The density of Mg3BiSb (P3m1) is to be brought to 4.85 g/cm³, with a tolerance of 0.01 g/cm³, by varying the biaxial strain in the (0001) plane. All values are obtained from r2SCAN calculations in the unnamed code. It is assumed that runs are possible at -1.6, -0.8, 0, +0.8 and +1.6 % and at no other settings.

The first run, at 0 %, gives 4.96 g/cm³. It is known that stretching a crystal usually lowers its density. With the current value too high, the setting is therefore moved to +1.6 %, and 4.85 g/cm³ is obtained. The result agrees with the target within the tolerance, so the search is stopped after two runs.